Adjustment of number of layers to reach the required band gap of GaInSe2 (P6_3mc)

This memo records a search for the number of layers at which GaInSe2 (P6_3mc) has a band gap of 0.41 eV, within 0.05 eV, using LDA+SOC in GPAW 26.7.0. Structural relaxation was done separately, with PBE+D3(BJ), prior to these calculations. Runs are available only at the following settings: 1, 2, 3 and 4 layers.

A first calculation at 3 layers returns 0.58 eV. With the value too high and no direction yet known, the next setting is 2 layers. Result: 0.85 eV. The last step went in the wrong direction. The next run is at 4 layers, on the other side. It gives 0.41 eV. This is within tolerance of the target, and the search ends.